**A search among crystals of three elements for a chosen band gap**

The question was which of 11 crystals of three elements had a band gap of 4.5 eV, within 0.2 eV. The band gap was calculated for one candidate at a time with r2SCAN in VASP. Earlier calculations had provided the formation energy for every candidate. These values are given in the following table.

| candidate | structure | formation energy (eV/atom) |
|---|---|---|
| Ba3Nb2O8 | R-3m | -3.215 |
| CdPbS2 | P3m1 | -0.595 |
| Cd5Te4S | R3m | -0.579 |
| TaNbCo4 | F-43m | -0.030 |
| YAlO3 | P6_3/mmc | -3.589 |
| ZnCO3 | R-3c | -1.599 |
| NbPbS2 | P6_3/mmc | -1.059 |
| Ti2SiGe | Pmmm | -0.489 |
| Cs5Sr2Bi3 | I4/mmm | -0.704 |
| Cs3CuO | P6_3/mmc | -0.513 |
| HfTa2Si6 | C222 | -0.461 |

In selecting candidates, I relied on the trend found earlier for crystals of three elements: those with a higher formation energy mostly showed a smaller band gap.

The search began with CdPbS2, which gave 1.5 eV. This was too low, so a crystal with a lower formation energy was tried next: ZnCO3, with a formation energy of -1.599 eV/atom. It gave 4.3 eV. This was the crystal that had been sought, and the search ended there.